For GeSn2Pb3 (P3m1), a density of 7.26 g/cm³ is wanted, with a tolerance of 0.05 g/cm³. The pressure is changed from run to run, and the density is calculated each time with PBE in GPAW. Calculations can be run only at the following settings: 0, 2, 4 and 6 GPa.

The search is started at 0 GPa, where 6.86 g/cm³ is obtained. A value that is too low has been obtained. As pressure raises the density, the next run is made at 4 GPa. This run yields 7.57 g/cm³. By a linear estimate through the last two points, about 2.3 GPa would be needed. The run is therefore made at 2 GPa, the nearest available setting, and gives 7.24 g/cm³. The difference from the target, 7.26 g/cm³, is now within the tolerance, so the search can be ended.

All runs described above are listed in the table below, in the order in which they were made.

```
pressure (GPa),density (g/cm³)
0,6.86
4,7.57
2,7.24
```